Problem: at which strain along [010] under uniaxial stress does the volume per atom of HfTiO4 (Pmn2_1) reach 18.553 Å³, within 0.008 Å³? Calculations with PBEsol in VASP answer this. Admissible settings: -3, -1.5, 0, +1.5 and +3 %. No intermediate values can be computed.

A first calculation at 0 % returns 18.524 Å³.

The last result is too low, and stretching a crystal usually gives it more volume. Accordingly, +1.5 % is tried next. It yields 18.558 Å³. The tolerance is met, so no further run is needed.